We searched for the pressure that gave ZnTe (wurtzite) a mean nearest-neighbour distance of 2.572 Å, within 0.003 Å. The calculations used bond-order in LAMMPS 22 Jul 2025. The available settings were 0, 1.5, 3 and 4.5 GPa. No others could be used.

First we tried 1.5 GPa. That gave 2.590 Å. We had a value that was too high. The physics was clear: pressure usually brings the atoms closer together. So 4.5 GPa came next. Its result was 2.556 Å. Fitting a straight line to the last two points gave about 3.1 GPa. At 3 GPa, the nearest available setting, the value was 2.572 Å. The result was close enough to the target of 2.572 Å. The search ended after three runs.

For reference, every run is listed below in the order it was made.

<table>
<tr><th>pressure (GPa)</th><th>mean nearest-neighbour distance (Å)</th></tr>
<tr><td>1.5</td><td>2.590</td></tr>
<tr><td>4.5</td><td>2.556</td></tr>
<tr><td>3</td><td>2.572</td></tr>
</table>